Task: among 11 crystals of space group C2/m, find one with a volume per atom of 15.34 Å³, within 0.60 Å³. Each candidate is calculated in turn with OFR2 in VASP. For every candidate, the mean atomic mass is already available:

```
candidate,mean atomic mass (u)
Ba2TaBiO6,76
BaW2Se6,109
Cr2Mo2C3,47
BaW2O6,67
WAs2,111
Y2C3N6,27
InSb,118
HfZn3AlGa2,77
Cr2Al2C3,28
Ti2Cr2C3,34
Sc2C3N6,19
```

Earlier results for crystals of space group C2/m help here. In these, the volume per atom is mostly larger when the mean atomic mass is higher. The first candidate is Ti2Cr2C3. Its volume per atom comes out as 10.36 Å³. Too low. Next is Ba2TaBiO6, whose mean atomic mass is higher (76 u). The result is 15.56 Å³. So this is the crystal we wanted. It meets 15.34 Å³.